Runs with PBE in the unnamed code are used to locate the biaxial strain in the plane normal to [111] at which the volume per atom of CaO (rock salt) equals 13.83 Å³, within 0.03 Å³. Runs can be set up at -2.5, -1.67, -1.25, -0.83, -0.42, 0, +0.83, +1.25, +1.67, +2.08 and +2.5 %. Intermediate settings are not possible.

At +2.08 % the first run gives 14.52 Å³. So far the value is too high. The next run uses +0.83 %, chosen because stretching a crystal usually gives it more volume. It gives 14.26 Å³. A linear estimate gives about −1.24 %. Run at −1.25 %, nearest possible: 13.83 Å³. The target was 13.83 Å³, and this result is within tolerance. Done.